## Solution: tuning the mean nearest-neighbour distance of PtTe2 (CdI2 type) through the share of Pt replaced by Sn

The task is to find the share of Pt replaced by Sn that brings the mean nearest-neighbour distance of PtTe2 (CdI2 type) to 2.8383 Å within 0.0200 Å. I use PBEsol in VASP for each run. For the calculations, I am limited to 0, 25, 50, 75 and 100 %.

At 50 % I obtain 2.7624 Å. Since the result is too low and a single run shows no direction, I add a run at 100 %. It yields 3.0300 Å.

From the last two points, a straight line gives roughly 64 %. The closest setting I can use is 75 %, and it gives 2.8456 Å. This satisfies the tolerance, so no further run is needed.